The question is at which biaxial strain in the (001) plane the mean nearest-neighbour distance of FeNiPd2 (P4/mmm) reaches 2.6692 Å, within 0.0008 Å. Calculations with MACE-MPA-0 in MACE answer it. No settings other than -1, 0, +1 and +2 % were accessible to the calculations.

At 0 %, the first run yields 2.6669 Å. With the value too low and only one run so far, a second run at +1 % is needed. It yields 2.6629 Å. By a linear estimate from the last two runs, the target lies at about -0.6 %. The nearest setting, -1 %, yields 2.6711 Å. Between the neighbouring settings -1 % and 0 % the value passes through the target of 2.6692 Å, but neither result is within the tolerance. Of the two, -1 % comes closest, with 2.6711 Å. Interpolating linearly, the target would be reached near -0.5 %.